## Selecting among sheets that contain zirconium by in-plane Young's modulus

Goal: an in-plane Young's modulus of 91.1 N/m, within 1.0 N/m, among 11 sheets that contain zirconium. Candidates are calculated singly with r2SCAN in VASP 6.6.1. Table: mean nearest-neighbour distance for each candidate, taken from earlier calculations.

| candidate | mean nearest-neighbour distance (Å) |
|---|---|
| ZrTiS6 | 2.289 |
| Zr2SeS3 | 2.586 |
| ZrTiP2Cl2 | 2.488 |
| ZrS2 | 2.570 |
| ZrTe2 | 2.915 |
| ZrSe2 | 2.698 |
| ZrHfP2Cl2 | 2.563 |
| ZrTeSe | 2.768 |
| ZrO2 | 2.115 |
| ZrSeS | 2.612 |
| ZrS3 | 2.335 |

Earlier results for sheets that contain zirconium show that those with a larger mean nearest-neighbour distance mostly have a lower in-plane Young's modulus. This guides the choice of the next candidate.

1. For the first candidate, ZrTiP2Cl2, the result is 60.0 N/m.
2. Below the target: the next choice is ZrTiS6, with a smaller mean nearest-neighbour distance of 2.289 Å, giving 90.6 N/m.

Its value matches the target of 91.1 N/m within the tolerance, so this is the crystal we were looking for.